Which of these 10 crystals that contain sulfur reaches a minimum direct gap of 2.8 eV within 0.1 eV? Running them in turn with PBE0@PBE in GPAW. Geometry came from an earlier relaxation with r2SCAN, not with the method used here.

Known mean atomic mass for each candidate:

| candidate | structure | mean atomic mass (u) |
|---|---|---|
| ZnHgS2 | Cm | 83 |
| Na2GeS3 | Cmc2_1 | 36 |
| Cd4PbS5 | C2/m | 82 |
| Cd6Te4SeS | P3 | 108 |
| MgCd2SeS2 | Imm2 | 65 |
| Zn3SeS2 | Cm | 57 |
| AlPS4 | I-4 | 31 |
| BiSI | Pnma | 123 |
| ZnS | zinc blende | 49 |
| BaAg2SnS4 | I222 | 75 |

We pick using a trend seen before in crystals that contain sulfur. Those with a higher mean atomic mass mostly have a smaller minimum direct gap. The trend is not assumed beyond crystals that contain sulfur.

Zn3SeS2 first. Result: 3.6 eV.

Over target, so higher mean atomic mass next. Candidate ZnHgS2, mean atomic mass 83 u. Result: 2.1 eV.

Linear estimate: mean atomic mass near 71 u. Nearest remaining candidate is BaAg2SnS4, at 75 u. Got 2.8 eV.

That matches the target of 2.8 eV. This is the crystal we looked for.